Which of the crystals that contain niobium has the desired formation energy?

Which of 15 crystals that contain niobium has a formation energy of −2.854 eV/atom, within 0.100 eV/atom? To find out, the formation energy is calculated for one candidate at a time with r2SCAN in the unnamed code.

The mean atomic mass is already known for every candidate, and the table below lists it.

```
candidate  structure  mean atomic mass (u)
TaNbAl6         Amm2                 54.47
Ta3Nb4VN8         Cm                 67.34
NbN         wurtzite                 53.46
LuScNb2O8      I-4m2                 44.48
Nb2CrSi6        C222                 45.15
NbMo5           P2/m                 95.44
Zr2Nb3N5        R-3m                 53.12
TaNbCN         I-4m2                 74.97
Hf2Nb3N5        R-3m                 70.57
NbAlO4         P-4m2                 30.65
Nb8Au         I4/mmm                104.47
Nb2CuRu       P4/mmm                 87.61
Nb3VO8          Cmmm                 38.14
Nb2PbC      P6_3/mmc                101.26
HfNb              Cm                135.70
```

The choice of candidates is guided by what earlier results show for crystals that contain niobium, namely that those with a higher mean atomic mass mostly have a higher formation energy.

For the first candidate, Hf2Nb3N5, the formation energy is found to be −1.436 eV/atom. Since the value lies above the target, we turn to a crystal with a lower mean atomic mass, namely NbAlO4 with 30.65 u, and obtain −2.879 eV/atom. Because this result meets the target of −2.854 eV/atom within the tolerance, this crystal is the one the search was after.